We ask at which share of As replaced by P the lattice parameter c of SrZn2SbAs (P3m1) reaches 7.424 Å, within 0.003 Å, and answer with PET-OMAD-S calculations in UPET 0.3.1. Here the calculation accepts only a few settings, namely 0, 33.3, 66.7 and 100 %.

Our first setting is 33.3 %. It gives 7.407 Å. The result is below the target. To find the direction, we run at 0 % as well, and obtain 7.425 Å. We are now within the tolerance, so no further run is needed. The search takes two runs in total.